Exercise: screening crystals that contain chlorine for a target bulk modulus

Our target is a bulk modulus of 20 GPa, with a tolerance of 1 GPa. The candidates are 11 crystals that contain chlorine. We compute their bulk moduli one by one with PBE in VASP 6.6.1. Before starting, we collect the formation energy of each candidate. These results come from earlier calculations and appear in the table below.

| candidate | structure | formation energy (eV/atom) |
|---|---|---|
| Li6CdCl8 | Fm-3m | -1.68 |
| Cu2ICl | Pmc2_1 | -0.31 |
| Li4BrCl3 | Cmmm | -1.78 |
| Li2CdCl4 | spinel | -1.52 |
| KSrCl3 | P4/mbm | -2.27 |
| Rb2HfCl6 | Fm-3m | -2.03 |
| ZnSiCl6 | R-3 | -0.91 |
| Cs2Li2Br3Cl | P4mm | -1.79 |
| Ca2NCl | P-3m1 | -1.51 |
| Cs2SnCl6 | Fm-3m | -1.56 |
| AgCl | rock salt | -0.44 |

For crystals that contain chlorine, earlier results link the formation energy to the bulk modulus. A higher formation energy mostly comes with a higher bulk modulus. The search follows this trend.

The search begins with Li4BrCl3, which gives 30 GPa. This is too high. So we choose a crystal with a lower formation energy: KSrCl3, with -2.27 eV/atom. It gives 21 GPa. The value matches the target within the tolerance. This crystal is the one sought, found after two runs.